**The strain along [1-100] under uniaxial stress at which NbN (NiAs type) reaches a given mean nearest-neighbour distance**

The task here is to find the strain along [1-100] under uniaxial stress at which the mean nearest-neighbour distance of NbN (NiAs type) comes to 2.2008 Å, within 0.0010 Å. We answer it by calculation with r2SCAN in the unnamed code. For this question the available settings are -1.5, -0.75, 0, +0.75 and +1.5 %, and the answer must be drawn from among them.

A first calculation at 0 % yields 2.2104 Å. The value so far is too high. Since stretching a crystal usually moves its atoms apart, the next setting lies on the side that corrects this, and it is -0.75 %. It gives 2.2036 Å.

The last step went the right way but not far enough, so the next run is made further on, at -1.5 %. It gives 2.1972 Å. Between the results for -1.5 % and -0.75 %, which are neighbours among the available settings, lies the target of 2.2008 Å. Neither result falls within the tolerance, so no setting satisfies the search. The nearer is -0.75 %, giving 2.2036 Å, and a straight line between the two results would reach the target at about -1.08 %.

The table below lists every run described above, in the order in which it was made.

| strain (%) | mean nearest-neighbour distance (Å) |
|---|---|
| 0 | 2.2104 |
| -0.75 | 2.2036 |
| -1.5 | 2.1972 |